Among 11 crystals that contain indium, we look for one whose formation energy comes to -0.2540 eV/atom within 0.0400 eV/atom, calculating the formation energy with LDA in CP2K for one candidate after another.

Previous calculations have already established the volume per atom of the candidates, and these values are listed here.

| candidate | volume per atom (Å³) |
|---|---|
| InCuBi (I4mm) | 21.7 |
| Al5InP6 (C222) | 20.7 |
| Ga2In4As3P3 (P1) | 24.3 |
| Ga4In2Sb3AsP2 (P1) | 25.7 |
| Sc2AlIn2N5 (Imm2) | 11.0 |
| AlGa2In2P5 (I-4m2) | 21.8 |
| AlInAsP (Pm) | 23.6 |
| MgGaInO4 (R3m) | 11.5 |
| InTlSe2 (I4/mcm) | 26.4 |
| GaIn4Sb2As3 (Cm) | 28.8 |
| InSbTe2Se (P2_1/m) | 28.8 |

Among crystals that contain indium, a larger volume per atom has mostly gone together with a higher formation energy in earlier results. The search makes use of this tendency. We begin with AlInAsP, for which the calculation gives -0.3609 eV/atom. As the last result is too low, we move to Ga2In4As3P3, whose volume per atom is larger at 24.3 Å³, and obtain -0.2497 eV/atom. That agrees with -0.2540 eV/atom within the tolerance, so this crystal is the one we were looking for.